At what pressure does the volume per atom of IrO2 (rutile) reach 10.902 Å³, within 0.009 Å³? Calculations with RPBE in SIESTA 5.4.2 are used to answer this. The settings open to calculation are restricted to 0, 1.5, 3 and 4.5 GPa.

At 0 GPa, the starting point, the result is 11.026 Å³. Given that pressure lowers the volume per atom, a value that is too high points towards 3 GPa. The run at that setting gives 10.901 Å³. This falls within the tolerance of the target, so the search ends.